This section records a search for the biaxial strain in the (001) plane that brings the maximum atomic spin moment of MnPd2 (Pnma) to 3.673 μB, with a tolerance of 0.005 μB. All runs use PBEsol in the unnamed plane-wave code. Calculations are available only at the following settings: -2, -1, 0, +1 and +2 %.

A first calculation at 0 % gives 3.738 μB. Too high so far. To find out which way to move, a second run is made at -1 %, and it yields 3.705 μB. On a straight line through the two latest runs, the target falls at about -2.0 %. At -2 %, the nearest setting, the value is 3.672 μB. This value is acceptable, being within the tolerance, and the search concludes with three runs in all.